This page records a search for the biaxial strain in the (001) plane at which the strain normal to the plane of Li4NF (I4_1/a) comes to -0.497 %, with a tolerance of 0.100 %. All runs use PBEsol in VASP 6.6.1. The set of possible runs is fixed: -2.4, -1.2, +1.2 and +2.4 %.

At -2.4 %, the first value obtained is 0.950 %.

The current value is too high. It is known that a crystal that is stretched in a plane usually gets thinner across it, so +1.2 % is the sensible next step. The run at +1.2 % gives -0.489 %. The result lies within the tolerance, which ends the search after two runs.